# Strain along [001] under uniaxial stress as a handle on the volume per atom of ZrHfSiGeO8 (I-4)

Here's the question: at which strain along [001] under uniaxial stress does the volume per atom of ZrHfSiGeO8 (I-4) reach 9.985 Å³, to within 0.008 Å³? We answer it with PET-MAD-S 1.6 calculations in UPET 0.3.1. The runs available to us cover -2.4, -1.6, -0.8 and 0 %, and nothing in between.

First we try −2.4 %, which gives 9.960 Å³. With the value too low, and given that stretching a crystal usually gives it more volume, the next setting to try is −1.6 %. It gives 10.001 Å³. Neither −2.4 % nor −1.6 % gets within the tolerance, even though 9.985 Å³ lies between their results and they are neighbouring settings. So no setting fits. −1.6 % is the nearer one at 10.001 Å³, and a straight-line estimate gives about −1.91 %.